**Selecting from crystals that contain gallium by maximum zone-centre phonon frequency without LO shift**

The task is to find which of 12 crystals that contain gallium has a maximum zone-centre phonon frequency without LO shift of 569.45 cm⁻¹, within 10.00 cm⁻¹. The maximum zone-centre phonon frequency without LO shift is calculated for one candidate at a time, with PET-MAD-S 1.6 in UPET 0.3.1.

Previous calculations provide the bulk modulus of all candidates. The table below lists them.

```
candidate	bulk modulus (GPa)
AlGa4Sb5 (I-4m2)	49
GaAlAs2 (P-4m2)	67
Al6GaInN8 (Pm)	190
Sc2AlGaP4 (P4/mmm)	94
Al2Ga3Sb3As2 (R3m)	58
Ga5As4P (R3m)	66
VGaSb4S10 (Cm)	25
GaInN2 (P3m1)	158
Ga3In2P5 (R3m)	72
Al4Ga2Sb5As (Cm)	53
GaInO3 (P6_3/mmc)	192
AlGaIn4P6 (Cm)	69
```

Among crystals that contain gallium, a higher bulk modulus mostly goes with a higher maximum zone-centre phonon frequency without LO shift. The search uses this to pick candidates. Candidate 1 is Al6GaInN8, with a maximum zone-centre phonon frequency without LO shift of 833.41 cm⁻¹. This result is too high. A crystal with a lower bulk modulus is therefore next. This is Sc2AlGaP4, with a bulk modulus of 94 GPa. It gives 339.63 cm⁻¹. The straight line through the last two results points to a bulk modulus of about 139 GPa. The next candidate is GaInN2, at 158 GPa. Its value is 659.92 cm⁻¹. This search found no crystal that meets the target of 569.45 cm⁻¹. After three runs, the expected bulk modulus lies between 94 GPa and 158 GPa. None of the candidates not yet tried has a value there. The closest result came from GaInN2, at 659.92 cm⁻¹.